## Searching crystals of four elements for a target mean nearest-neighbour distance

Which of 12 crystals of four elements has a mean nearest-neighbour distance of 2.45 Å, within 0.03 Å? We calculate the mean nearest-neighbour distance for one candidate at a time, with MACE-MPA-0 in MACE 0.3.16.

The table gives the known mean atomic mass of each candidate.

```
candidate,mean atomic mass (u)
LiInTeSe (P3m1),82
Sr2CaRuO6 (I4/m),41
Ti2NiCN2 (P3m1),32
ScTaSi2O8 (I-4m2),34
Pt3IrSi3Ge (Pm),117
Al3B4PN6 (Imm2),17
Ta2Sn2Pb4O13 (Imm2),78
ZrTiCd2O6 (P4/mmm),46
Ti3Al2Mo3C4 (P3m1),44
GaGeSbS4 (I-4m2),56
TlGe2SbN4 (I-4),66
ScAlBi2O6 (P4/mmm),59
```

Among crystals of four elements, a higher mean atomic mass mostly goes with a larger mean nearest-neighbour distance, as earlier results show. This guides our next pick.

First we calculate Ti3Al2Mo3C4. We get 2.21 Å. The result lies below the target. The next candidate needs a higher mean atomic mass. We take TlGe2SbN4 (66 u) and get 2.04 Å. TlGe2SbN4 breaks the rule of thumb. Its result moves away from the target. The mean atomic mass alone does not decide. We continue. We need a higher value, so we move to a higher mean atomic mass. Pt3IrSi3Ge has 117 u and gives 2.44 Å. That matches the target of 2.45 Å, and we stop here after three runs.